I am looking for a crystal among 10 crystals that contain copper whose density is 9.2 g/cm³, give or take 0.3 g/cm³. Each candidate is calculated separately with PBEsol in the unnamed code. The table below gives the known mean atomic mass of each candidate.

<table>
<tr><th>candidate</th><th>structure</th><th>mean atomic mass (u)</th></tr>
<tr><td>Al3CuP2S2</td><td>P-4m2</td><td>34</td></tr>
<tr><td>Cu6SiO8</td><td>F-43m</td><td>36</td></tr>
<tr><td>Cu3W4</td><td>P6/mmm</td><td>132</td></tr>
<tr><td>Fe3Cu4Pd3Pt2</td><td>P2/m</td><td>94</td></tr>
<tr><td>NiCu2Bi</td><td>Heusler</td><td>99</td></tr>
<tr><td>NaCuRe2O8</td><td>I-4</td><td>49</td></tr>
<tr><td>CoCu2Mo</td><td>P4mm</td><td>70</td></tr>
<tr><td>CoNiCuAgSn4</td><td>P2/m</td><td>95</td></tr>
<tr><td>MgCu2SiSe2S2</td><td>Fmm2</td><td>50</td></tr>
<tr><td>ScCu2</td><td>I4/mmm</td><td>57</td></tr>
</table>

Among crystals that contain copper, a higher mean atomic mass has mostly gone with a higher density in earlier results, so I chose the next candidate on that basis.

Starting with Cu3W4, I obtain a density of 16.0 g/cm³.

Above the target, so next comes CoCu2Mo, whose mean atomic mass is lower at 70 u. It gives 9.7 g/cm³.

Linear estimate from the last two results: a mean atomic mass of about 65 u. Nearest remaining candidate: ScCu2, with 57 u. Result: 6.6 g/cm³.

I stopped the search at this point. According to the results so far and the rule that guided the selection, a suitable crystal would need a mean atomic mass between 57 u and 70 u. No remaining candidate on my list meets that condition. The nearest I reached was 9.7 g/cm³, for CoCu2Mo, over three runs in total.